### Adjusting biaxial strain in the (100) plane to bring Fe2PdPt (P4/mmm) to a target density

Aim of these runs: find the biaxial strain in the (100) plane at which the density of Fe2PdPt (P4/mmm) comes to 13.3 g/cm³ within 0.1 g/cm³. Method: PBEsol, program: Quantum ESPRESSO. Runs are possible at -3, -2, -1 and 0 % only, so I have to work with those points.

Run 1, at -2 %, gives 13.1 g/cm³. Stretching a crystal usually lowers its density. With the current value too low, that points me to -3 %, and the run there gives 13.3 g/cm³. That is inside the tolerance, and I need no further runs.